The target is a volume per atom of 10.876 Å³ for HfTaN2 (P-6m2), with a tolerance of 0.006 Å³. Runs with PBEsol in Quantum ESPRESSO 7.5 are made at different values of the strain along [0001] under uniaxial stress until it is met. Runs can be carried out at 0, +0.5, +1 and +1.5 %, and at no other setting.

The initial run is made at +0.5 % and gives 10.892 Å³.

The value so far is too high. It is known that stretching a crystal usually gives it more volume. The next run therefore uses 0 %, which gives 10.862 Å³.

No available setting meets the target of 10.876 Å³. The results for 0 % and +0.5 % lie on either side of it. 0 % comes closest, at 10.862 Å³. Linear interpolation places the target near +0.23 %.